Screening crystals that contain carbon by transverse speed of sound

This search looked for a transverse speed of sound of 3.37 km/s, within 0.10 km/s, among 12 crystals that contain carbon. The transverse speed of sound was computed candidate by candidate with PET-OMat-S in UPET 0.3.1. For all candidates, the mean atomic mass was known beforehand:

| candidate | mean atomic mass (u) |
|---|---|
| TaNb2C3 (P-3m1) | 67 |
| Zr2HfC (P6_3/mmc) | 93 |
| Hf3V2CN4 (R-3m) | 71 |
| Hf2CrCN2 (P3m1) | 75 |
| Zr2Hf2C3N (R-3m) | 74 |
| TiNbC2 (P4/mmm) | 41 |
| Y2Re4SiGeC2 (Amm2) | 105 |
| Zr2Hf2CN3 (C2/m) | 74 |
| HfVWC3 (P3m1) | 75 |
| Zr2Ti5C3N4 (R3m) | 37 |
| TiNbC (P3m1) | 51 |
| Hf2MoCN2 (Imm2) | 82 |

For crystals that contain carbon, earlier results indicated that the transverse speed of sound was mostly lower when the mean atomic mass was higher. Candidates were picked on that basis. The first candidate was HfVWC3, with a calculated transverse speed of sound of 3.93 km/s. Since the value exceeded the target, Zr2HfC was chosen for its higher mean atomic mass of 93 u. Its result was 2.65 km/s. A straight line through the last two results put the target at a mean atomic mass of about 83 u. Of the remaining candidates, Hf2MoCN2 came nearest (82 u) and gave 3.41 km/s. After three runs, Hf2MoCN2 gave 3.41 km/s, meeting the target of 3.37 km/s.